Nb3Au2 (I4/mmm): setting the density by biaxial strain in the (001) plane

For Nb3Au2 (I4/mmm), runs with r2SCAN in VASP 6.6.1 search for the biaxial strain in the (001) plane that brings the density to 12.58 g/cm³, within 0.01 g/cm³. At settings other than -1, -0.5, 0, +0.5 and +1 %, no runs can be done.

First run: -1 %, giving 12.77 g/cm³. Next is -0.5 %, chosen because stretching a crystal usually lowers its density and the value so far is too high. It gives 12.71 g/cm³.

A straight line through the last two runs reaches the target at about +0.58 %. The nearest available setting, +0.5 %, gives 12.58 g/cm³. The target of 12.58 g/cm³ is met within the tolerance, and the search is complete after three runs.